Determination of the shear strain between [11-20] and [0001] at which PtS2 (CdI2 type) attains a target minimum direct gap

Calculations with r2SCAN in GPAW 26.7.0 were used to find the shear strain between [11-20] and [0001] that brings the minimum direct gap of PtS2 (CdI2 type) to 0.89 eV within 0.01 eV. Prior to these calculations, the crystal structures were relaxed with HSE06+D3. Within this data set, the setting takes the values 0, +2.25, +4.5 and +6.75 % only.

At 0 %, the first calculation yields 1.09 eV. A value that is too high at the very end of the range leaves only the settings on one side to be tried, and the search accordingly moved to +2.25 %, where the result was 1.02 eV. The last two results, connected by a straight line, meet the target at about +6.4 %. At +6.75 %, the closest available setting, the result is 0.89 eV. The result agrees with the target of 0.89 eV within the tolerance, so no further runs were made.